Calculations with PBEsol in VASP 6.6.1 were used to establish at which biaxial strain in the (010) plane the in-plane stress of TaNbO5 (Pmn2_1) comes to -3.5 GPa, with a tolerance of 0.7 GPa. Of all conceivable settings, runs are possible only at -1.5, -0.75, +0.75 and +1.5 %.

Starting at -1.5 % gave -6.9 GPa. As the result is too low and more stretching needs more tensile stress, the search was moved accordingly. With -0.75 %, -3.5 GPa was obtained. With this result inside the tolerance, the search was concluded after two runs.